**Matching a band gap within crystals that contain nitrogen**

Among 10 crystals that contain nitrogen, one with a band gap of 0.695 eV (tolerance 0.100 eV) is wanted. Candidates are calculated singly with rVV10 in Quantum ESPRESSO. The crystal structures were relaxed beforehand with PBE.

Known values of the mean atomic mass for the candidates:

| candidate | mean atomic mass (u) |
|---|---|
| ZnSiN2 (P3m1) | 30.37 |
| Al5BN6 (P1) | 19.15 |
| Ta2W3N5 (P-6m2) | 98.35 |
| Hf2TiN3 (Immm) | 74.48 |
| Sc2AlN3 (Immm) | 26.49 |
| Si2GeN4 (Cc) | 26.40 |
| NbN (wurtzite) | 53.46 |
| Sc2GaInN4 (Cmmm) | 41.31 |
| TaNO (P2_1/c) | 70.32 |
| Mg4ZrN4 (P-43m) | 27.16 |

For crystals that contain nitrogen, earlier results link a higher mean atomic mass to a smaller band gap in most cases. This trend guides which candidate is tried next. The first candidate is Mg4ZrN4, with a band gap of 2.427 eV. That is too high, so a crystal with a higher mean atomic mass comes next: NbN, with a mean atomic mass of 53.46 u. It gives 0.000 eV. The last two results, on a straight line, reach the target at a mean atomic mass of about 45.93 u. We take Sc2GaInN4 (41.31 u), the nearest remaining, and get 0.320 eV. Too low. The next candidate, ZnSiN2, has a lower mean atomic mass of 30.37 u and gives 0.640 eV. It is the crystal that was looked for, found after four runs.